The aim is to find the biaxial strain in the (11-20) plane that gives SiGe (P3m1) a volume per atom of 20.793 Å³, within 0.090 Å³. This is worked out with a series of calculations using Tersoff in LAMMPS. Results can be obtained for -3, -1.5, 0, +1.5 and +3 % and nothing in between.

At 0 %, the first calculation comes out at 21.277 Å³.

The value so far is too high. Since stretching a crystal usually gives it more volume, the next setting to try is -1.5 %, which gives 20.809 Å³.

That is close enough, and the search ends.